Calculations with PBE, run in Quantum ESPRESSO, are used here to find which of 12 crystals that contain iron has a density of 8.26 g/cm³, within a tolerance of 0.10 g/cm³, testing one candidate at a time. Each candidate comes with a known mean atomic mass, as listed here.

| candidate | structure | mean atomic mass (u) |
|---|---|---|
| FeW | CsCl type | 119.84 |
| TiFePdSi2 | I-4m2 | 53.26 |
| Fe2Co3Ni3 | R-3m | 58.07 |
| AlFeNiRu | F-43m | 60.65 |
| CrFeCoMo3B4 | Pm | 49.79 |
| MnFeCo3Pd3 | P4mm | 75.86 |
| Fe2Se3S | Pm | 63.44 |
| ZrFePb2O6 | Fm-3m | 65.75 |
| FeCoNi2 | Heusler | 58.04 |
| V3Ga2Fe3C2 | P-4m2 | 48.38 |
| Cr4FeCuS8 | F-43m | 41.70 |
| Fe2Co3Cu3 | P-4m2 | 59.89 |

The choice of candidates is guided by what earlier results show for crystals that contain iron: a higher mean atomic mass usually comes with a higher density. The first candidate is Fe2Co3Cu3, whose density comes out at 8.65 g/cm³. The last result lies above the target, which calls for a lower mean atomic mass. The candidate FeCoNi2, at 58.04 u, yields 8.52 g/cm³. To bring the value down toward the target, we take CrFeCoMo3B4, with a lower mean atomic mass of 49.79 u. Its result is 8.24 g/cm³. The target of 8.26 g/cm³ has now been reached closely enough, and this crystal ends the search after three runs.